The question here is which strain along [100] under uniaxial stress brings the uniaxial stress of W2Si3Ge (Amm2) to 8.13 GPa within 0.80 GPa, and we address it with PBE in VASP. Because the runs could be performed only at -2, -1, +1 and +2 %, the search for the wanted value is restricted to these settings.

We begin at -2 %, which yields -8.95 GPa. The value so far was too low. Because more stretching needs more tensile stress, the next run used -1 %, which gave -4.34 GPa. The straight line through the two latest points crosses the target at about +1.7 %, and the nearest available setting, +2 %, yields 7.82 GPa. This meets the target of 8.13 GPa within the tolerance, and the search stops.